Using VASP 6.6.1 with PBEsol, we locate the share of In replaced by Y at which GaInN2 (P3m1) reaches a volume per atom of 14.1 Å³ to within 0.1 Å³. The available settings are limited to 0, 33.3, 66.7 and 100 %.

We start at 0 % and obtain 13.4 Å³. Since the first run starts from the edge of the range and gives too low a value, the search can only move one way. The run with 33.3 % follows and gives 13.8 Å³. The last two runs define a straight line that meets the target at about 58 %. We therefore calculate at 66.7 %, the nearest option, which gives 14.2 Å³. The search therefore ends after three runs, since the result falls within the tolerance.